**TiAl (P4/mmm): the mean nearest-neighbour distance as a function of the thickness of a film with (110) faces**

The aim is to find the thickness of a film with (110) faces at which TiAl (P4/mmm) has a mean nearest-neighbour distance of 2.799 Å, to within 0.002 Å. Each run uses PBE in the unnamed code. Only the settings 4, 8, 12 and 16 Å can be computed.

Run one is made at 4 Å and gives 2.743 Å.

A value too low at the extreme setting leaves settings on one side only. Of these, 12 Å comes next. Its result is 2.799 Å.

The search ends here, after two runs. The result is within the tolerance.